Search over 12 crystals that contain oxygen for an effective electron mass of 0.89 mₑ, to within 0.03 mₑ. Calculations: PBE+U in SIESTA 5.4.2, one crystal at a time. The crystal structures used here come from relaxations done with r2SCAN. Earlier calculations already give the minimum direct gap of every candidate. Listed below.

```
candidate          structure  minimum direct gap (eV)
KScTi2O6                Amm2                     3.34
Ba3HfTi2O9              Amm2                     3.22
KScZr2O6                Pmm2                     3.88
ScInCu2O4               P2/m                     1.60
SrAl2SnO6              I-42m                     0.99
Ba3ZrTi2O9              Amm2                     3.26
SrHfAl2O6              I-42m                     3.29
KScZr2O6                Amm2                     3.64
SnPbO3      cubic perovskite                     2.16
ZrHf3O8                 Immm                     3.69
HfSiO4                 P-3m1                     4.14
Mg2SiSnO6                 R3                     3.73
```

In earlier results for crystals that contain oxygen, a larger effective electron mass was mostly found together with a larger minimum direct gap. This steers the choice.

Run 1: ScInCu2O4, with an effective electron mass of 0.58 mₑ.

That is below the target. Moved to a larger minimum direct gap with SnPbO3, at 2.16 eV. Result: 0.23 mₑ.

The result for SnPbO3 moved away from the target, against the rule of thumb, so minimum direct gap is not all that counts. Carrying on. Going to a larger minimum direct gap because the value is too low: KScZr2O6 (Pmm2), minimum direct gap 3.88 eV, result 0.89 mₑ.

This crystal meets the target of 0.89 mₑ. Search ended after three runs.